**Finding the share of Ga replaced by Al that gives GaP (zinc blende) a target density**

Here we search for the share of Ga replaced by Al that brings the density of GaP (zinc blende) to 3.11 g/cm³ within 0.08 g/cm³, using PBE in Quantum ESPRESSO. The available settings are 0, 25, 50, 75 and 100 %, and no others can be used for a run.

We begin with 25 %, which gives 3.59 g/cm³.

The value is above the target, but one run does not show the direction. So we try 50 %, which gives 3.15 g/cm³.

Since this lies within the tolerance, we stop here.